Our task concerns Pt4Te3Se5 (P3m1). We look for the strain along [1-100] under uniaxial stress at which its volume per atom is 21.406 Å³, within 0.010 Å³. The calculations use PBE+D3(BJ) and run in VASP. Keep in mind that only a few settings are available. They are 0, +1, +2 and +3 %.

First we try +3 %. We obtain 21.489 Å³. The current value is too high. Here the physics helps, since stretching a crystal usually gives it more volume. The next setting is therefore +1 %. It gives 21.378 Å³.

Runs at +1 % and +3 % enclose the target. The next setting, +2 %, sits between them. It yields 21.431 Å³. Between +1 % and +2 % there are no more settings to try. The target of 21.406 Å³ sits between their two results. Both results fall outside the tolerance. We report +2 % as the closest, with 21.431 Å³. A straight line through both results meets the target near +1.5 %.